Solving for share of Cl replaced by I: the effective electron mass of CsPbCl3 (cubic perovskite)

We look for the share of Cl replaced by I that brings the effective electron mass of CsPbCl3 (cubic perovskite) to 0.190 mₑ within 0.003 mₑ, using PBE in Quantum ESPRESSO. The set of possible settings consists of 0, 33.3, 66.7 and 100 % and nothing in between.

The first run, at 33.3 %, gives 0.198 mₑ. Since the value is too high and the direction unknown, we add a run at 66.7 %. It returns 0.190 mₑ. With this run the target 0.190 mₑ is met within the tolerance. The search is complete after two runs.